A crystal with an electron affinity of 3.310 eV, within 0.060 eV, is sought among 10 films with (100) faces. One candidate at a time is calculated with HSE06@PBE in GPAW. Structure relaxation had been done separately with LDA. The table below gives the band gap of each candidate. All values come from earlier calculations.

```
candidate      crystal structure    film  band gap (eV)
AlGaO3(100)                 C2/m  11.5 Å           5.15
Li2LuCl5(100)               I4/m   8.1 Å           5.24
GaTlSe2(100)              I4/mcm  11.7 Å           1.04
ZrSi3O8(100)                Cmmm   8.9 Å           4.00
LiAgS(100)                  Cmcm   6.8 Å           3.03
Cd2SeS(100)               Pmn2_1   8.3 Å           2.63
MgGeN2(100)               Pna2_1  13.7 Å           2.77
Ga2O3(100)                  C2/m   5.9 Å           4.15
B3SbAs2(100)                Imm2   6.9 Å           1.17
GaIn2P3(100)                Imm2   6.0 Å           1.14
```

The choice of candidates is guided by earlier results for films with (100) faces. In these, the electron affinity is mostly smaller when the band gap is larger. Starting with GaTlSe2(100), the result is 4.807 eV. This result is too high, so the next candidate should have a larger band gap. It is Ga2O3(100), with a band gap of 4.15 eV, and gives 4.174 eV. Too high a result calls for a larger band gap. The candidate Li2LuCl5(100), at 5.24 eV, gives 3.295 eV. The crystal therefore meets the target. No further candidates were examined.